Task: determine the pressure for which the Fermi velocity of GaCuO2 (R3m) equals 1.877 ×10⁵ m/s to within 0.006 ×10⁵ m/s, using WC calculations in SIESTA 5.4.2. Only 0, 1.5, 3 and 6 GPa may be used as settings for the runs.

We start at 0 GPa and obtain 1.803 ×10⁵ m/s.
Since the first run was already at an end of the range and came out too low, all remaining settings lie on one side. 1.5 GPa is next and gives 1.840 ×10⁵ m/s.
A straight line through the last two runs reaches the target at about 3.0 GPa. The nearest available setting is 3 GPa, which gives 1.875 ×10⁵ m/s.
Result: 3 GPa gives 1.875 ×10⁵ m/s, which meets the target. Three runs were needed in all.

All the runs mentioned so far are given in the table below, in the order of calculation.

```
pressure (GPa)	mean Fermi velocity (×10⁵ m/s)
0	1.803
1.5	1.840
3	1.875
```